### Selection from crystals of three elements by longitudinal speed of sound

To identify which of 13 crystals of three elements has a longitudinal speed of sound of 3.43 km/s, within 0.20 km/s, candidates are calculated singly with PBE in the unnamed code.

The table below gives the known mean atomic mass of each candidate.

```
candidate              mean atomic mass (u)
MgGeO3 (C2/m)                            29
Si3GeO8 (C2)                             24
ZrSiTe (P4/nmm)                          82
HfWSi2 (P-6m2)                          105
Mn7FeNi8 (Fmmm)                          57
Ga3In2N5 (C2)                            51
MgAuSn (half-Heusler)                   113
ZrHfBe10 (P6/mmm)                        30
TiSnO4 (I-4m2)                           38
Al2MoO6 (P4_2/mnm)                       27
ScInO3 (R32)                             42
Ba3SrSi8 (R32)                           60
NaNiO2 (C2/m)                            28
```

In earlier results for crystals of three elements, the longitudinal speed of sound is mostly lower when the mean atomic mass is higher. This relation is used to select the next candidate.

1. First, ZrHfBe10 is calculated. Its longitudinal speed of sound is 7.68 km/s.
2. Since the value exceeds the target, a crystal with a higher mean atomic mass is chosen next. This is MgAuSn, at 113 u, which gives 3.55 km/s.

The search ends here, since this crystal meets the target within the tolerance.